## Searching among crystals that contain silicon for a prescribed mean nearest-neighbour distance

To identify, among 10 crystals that contain silicon, a crystal with a mean nearest-neighbour distance of 1.82 Å to within 0.03 Å, PET-MAD-S 1.6+D3(BJ) calculations in UPET are carried out for one candidate after another.

The following table lists the known mean atomic mass of all candidates.

```
candidate,mean atomic mass (u)
SiO2 (P1),20.0
ZrHf2SiSe8 (Amm2),92.3
FeSi (P2_13),42.0
SiSnS4 (P-4m2),45.8
Hf2Si3GeN8 (Pm),44.7
Ba3Si4 (P4_2/mnm),74.9
ZrPtSi (half-Heusler),104.8
HfSi4C5 (I-4m2),35.1
MgZnSi2N4 (Pc),25.2
HfSi3Ge2N8 (Pm),37.1
```

The choice is guided by earlier results for crystals that contain silicon, in which the mean nearest-neighbour distance is mostly larger where the mean atomic mass is higher.

First in line is SiSnS4, with a calculated mean nearest-neighbour distance of 2.28 Å. The next candidate, SiO2, has a lower mean atomic mass, namely 20.0 u, since the last result was too high. Its value is 1.61 Å. Joining the last two results by a straight line suggests a mean atomic mass near 28.1 u. Among those left, MgZnSi2N4 (25.2 u) is the nearest and gives 1.81 Å. The target of 1.82 Å is matched to within the tolerance, and the search among the crystals stops here.